# Screening crystals of space group P1 by volume per atom

The question is which of 12 crystals of space group P1 has a volume per atom of 14.7 Å³, within 0.4 Å³. The volume per atom is calculated for one candidate at a time with MACE-MPA-0 in MACE.

The following table gives the known mean atomic mass for every candidate.

| candidate | mean atomic mass (u) |
|---|---|
| Ga2Ag2SeS3 | 66.3 |
| LaYSiGeO7 | 40.0 |
| MgZnCd2TeSe3 | 84.9 |
| Sc7Ga5Ge6O30 | 32.9 |
| Zn3Al6In | 47.3 |
| Li2TiCoO4 | 23.1 |
| SiGeN2O | 28.9 |
| Al3Pd2Pt2Ge | 94.6 |
| AlInP6O18 | 23.7 |
| K4ZnCd3O6 | 46.8 |
| Al5Ga3C2O8 | 27.6 |
| BPS3O | 25.7 |

For crystals of space group P1, earlier results suggest that a higher mean atomic mass mostly goes with a larger volume per atom, and the choice of candidates follows this.

I start with AlInP6O18, which gives 13.1 Å³. That is too low, so the next candidate should have a higher mean atomic mass: SiGeN2O, with 28.9 u. It gives 13.2 Å³. The value falls short, so I move to Sc7Ga5Ge6O30, where the mean atomic mass is higher (32.9 u). It gives 12.4 Å³. The result for Sc7Ga5Ge6O30 goes against the guide, so mean atomic mass cannot be the only factor. The search continues from here. Since the value is too low, a higher mean atomic mass is needed. K4ZnCd3O6 has 46.8 u and gives 18.4 Å³. The last two results, on a straight line, call for a mean atomic mass near 38.2 u. LaYSiGeO7 comes closest with 40.0 u and gives 14.6 Å³. With this, the crystal that meets the target of 14.7 Å³ is found, and the search ends.